The aim here is to find the biaxial strain in the (0001) plane at which LuYN2 (P-3m1) has a volume per atom of 14.41 Å³, to within 0.05 Å³, using r2SCAN in VASP 6.6.1. The choice is restricted to the settings -1.2, 0, +1.2 and +2.4 %, since runs are possible at these values only.

At 0 %, the starting point, the result is 14.03 Å³. It is well established that stretching a crystal usually gives it more volume. With the current value too low, the sensible next choice is +1.2 %, and it yields 14.29 Å³.

The last step went the right way but not far enough, so we continue to +2.4 %. It gives 14.55 Å³. Settings +1.2 % and +2.4 % are neighbours, and the target of 14.41 Å³ lies between their results. Both are outside the tolerance, so the search ends here without success. Of the two, +1.2 % is closer, at 14.29 Å³. Joining the two results with a straight line suggests the target would be reached at about +1.8 %.